This protocol describes a search through 10 crystals of two elements for a density of 9.5 g/cm³, within 0.4 g/cm³. The candidates are calculated one by one with VASP at the PBE level.

The following table gives the known mean atomic mass of the candidates.

<table>
<tr><th>candidate</th><th>structure</th><th>mean atomic mass (u)</th></tr>
<tr><td>Sb3Se2</td><td>R-3m</td><td>104.64</td></tr>
<tr><td>Pt2Te</td><td>antifluorite</td><td>172.59</td></tr>
<tr><td>NiSb</td><td>CsCl type</td><td>90.23</td></tr>
<tr><td>Cd3Mo</td><td>P6_3/mmc</td><td>108.30</td></tr>
<tr><td>Zr4B</td><td>P-3m1</td><td>75.14</td></tr>
<tr><td>Pt3Ge2</td><td>P-6m2</td><td>146.10</td></tr>
<tr><td>Ni3Si</td><td>P-6m2</td><td>51.04</td></tr>
<tr><td>Al3O2</td><td>P4/mmm</td><td>22.59</td></tr>
<tr><td>LiSb2</td><td>P6/mmm</td><td>83.49</td></tr>
<tr><td>Ge6N</td><td>F-43m</td><td>64.26</td></tr>
</table>

Among crystals of two elements, a higher mean atomic mass mostly goes with a higher density, as earlier results show. We use this to choose which candidate to calculate.

1. We start with NiSb and obtain a density of 8.6 g/cm³.
2. The result is below the target. We therefore choose a candidate with a higher mean atomic mass, namely Cd3Mo (108.30 u), and obtain 9.3 g/cm³.

That meets the target of 9.5 g/cm³, so the search stops with this crystal.